### PdPt3Si2Ge2 (Pm): finding the biaxial strain in the (010) plane that gives the wanted volume per atom

At which biaxial strain in the (010) plane does the volume per atom of PdPt3Si2Ge2 (Pm) reach 15.927 Å³, within 0.020 Å³? I answered this with r2SCAN calculations in VASP. The only settings available for runs are -0.75, 0, +0.75 and +1.5 %.

Starting at 0 %, I get 15.727 Å³. The result so far is too low. Since stretching a crystal usually gives it more volume, I moved to +0.75 %, which gives 15.832 Å³.

From a linear estimate over the last two runs, the target should be near +1.43 %. The nearest setting I can use is +1.5 %: 15.933 Å³. This lies within the tolerance, which ends the search after three runs.